### Electron affinity of InS (C2/m) as a function of number of layers

A target electron affinity of 4.010 eV, with a tolerance of 0.030 eV, is set for InS (C2/m). The required number of layers is located by calculations with LDA in CP2K 2026.2. The calculations were performed on structures relaxed in advance with PBE+D3(BJ). Calculations can be carried out at 1, 2, 3 and 5 layers and at no other settings.

The first run, at 3 layers, gives 4.282 eV. The value exceeds the target. Since the direction is not known from a single run, a second run is made at 2 layers, giving 4.176 eV. As the last step fell short, the search continues in the same direction at 1 layer, where 4.001 eV is found. The result is close enough to 4.010 eV, so the search is ended. In total, three runs were made.